For Zn2SeS (R3m), the pressure giving a minimum direct gap of 1.426 eV within 0.010 eV is sought by calculation (PBEsol, GPAW). Settings that can be run are limited to 0, 1.5, 3 and 4.5 GPa.

Starting at 3 GPa, the result is 1.574 eV. Above target. To find the direction, a second run at 4.5 GPa: 1.637 eV.

A straight line through the last two runs reaches the target at about -0.5 GPa. Nearest available setting 0 GPa: 1.431 eV. The target was 1.426 eV, and this result is within tolerance. Done.